## Matching a wanted band gap in AlInCu2O4 (P-3m1) by changing the thickness of a film with (10-10) faces

You want to know what thickness of a film with (10-10) faces brings the band gap of AlInCu2O4 (P-3m1) to 0.688 eV, give or take 0.010 eV. I find out with PBEsol in the unnamed plane-wave code. I can run the calculations at 5.3, 8, 10.6 and 13.3 Å and at no other settings.

The first run, at 8 Å, gives 0.454 eV.

Too low so far, and one point does not show which way to move. A second run at 10.6 Å gives 0.453 eV.

Since the last step moves away from the target, I run 5.3 Å instead and get 0.684 eV.

That is within the tolerance, and the search stops here.